The volume per atom of HfFe2 (P6_3/mmc) as a function of pressure: search for the target value

The pressure at which the volume per atom of HfFe2 (P6_3/mmc) reaches 13.73 Å³ within 0.06 Å³ is sought. It is determined by CHGNet 0.3.0 calculations with the chgnet package. The settings available for runs are limited to 0, 5, 10 and 15 GPa.

At 0 GPa, a value of 14.23 Å³ is obtained. It is known that pressure lowers the volume per atom. With the current value too high, 10 GPa was therefore chosen next, and 13.36 Å³ was obtained. Linear estimation from the last two runs gives about 5.7 GPa. The run is made at 5 GPa, the closest available, with the result 13.76 Å³. This is within the tolerance, and the search ends.